Screening crystals of space group Pmn2_1 that contain germanium for a target longitudinal speed of sound

Task: find which of 13 crystals of space group Pmn2_1 that contain germanium has a longitudinal speed of sound of 4.2 km/s, within 0.1 km/s. The longitudinal speed of sound is calculated for one candidate at a time, with MACE-MPA-0 in MACE. Earlier runs already give the volume per atom for all candidates. See the table.

```
candidate   volume per atom (Å³)
HfNiGe2                   16.237
PtIrGe2                   16.295
PdPtSiGe                  15.786
NiPtSiGe                  14.626
TiPtSiGe                  16.220
CoNiSiGe                  12.560
Ru2SiGe                   14.394
Ti2SiGe                   15.375
NiPdGe2                   15.155
Ti2Pt2SiGe                15.439
TiNiSiGe                  13.701
MoSiGe                    15.114
Pt2SiGe                   15.959
```

The choice follows a trend seen in earlier results. For crystals of space group Pmn2_1 that contain germanium, those with a larger volume per atom mostly have a lower longitudinal speed of sound. We start with Ti2SiGe. Result: 6.9 km/s. The result is above target. We move to a larger volume per atom and pick PtIrGe2 (16.295 Å³). Result: 4.3 km/s. That matches the target of 4.2 km/s. This is the crystal sought.